Crystals that contain gallium: screening by formation energy

The aim is a formation energy of −1.33 eV/atom, within 0.05 eV/atom, among 14 crystals that contain gallium. Each candidate gets its own LDA calculation in VASP. Previous calculations give these volumes per atom for the candidates.

```
candidate      structure  volume per atom (Å³)
GaAs                Pa-3                20.261
AlGa4Sb3P2           R3m                24.620
AlGa6InAs6P2          Cm                22.168
Ga6SbN5               Cm                13.313
AlGa2InSe6            R3                21.539
Ti3Ga             I4/mmm                15.204
AlGaSbP             P3m1                23.784
AlGa2InP4             Pm                21.011
GaCuO2              P3m1                11.452
YScAlGaN4             Pm                12.816
Li5GaTeN2         P4/mmm                14.770
Al3GaSb4      I2_12_12_1                28.558
Al2GaInS6             R3                18.036
GaN            rock salt                 9.175
```

Within crystals that contain gallium, earlier results mostly pair a larger volume per atom with a higher formation energy. The selection follows this.

Starting with Al3GaSb4, the result is −0.13 eV/atom.

Above target, so the next pick is Ga6SbN5, whose volume per atom, 13.313 Å³, is smaller. Result: −0.44 eV/atom.

Too high. Next is GaCuO2, which has a smaller volume per atom (11.452 Å³), giving −1.31 eV/atom.

Found it. This crystal meets the tolerance after three runs.